For MnSb (NiAs type), which thickness of a film with (10-10) faces gives a net spin moment per atom of 1.663 μB? Within 0.008 μB is close enough. Calculations with PBEsol in Quantum ESPRESSO 7.5 will tell. Bear in mind that the runs are limited to 3.4, 6.9, 10.3 and 13.8 Å.

The first run is at 3.4 Å. It gives 1.726 μB. Starting at an extreme setting gave a value that was too high. Only one direction is now open. The next run uses 10.3 Å and returns 1.600 μB. The target lies between the results at 3.4 Å and 10.3 Å. So the next run is at 6.9 Å, between the two. It gives 1.667 μB. That lies within the tolerance. The search is complete after three runs.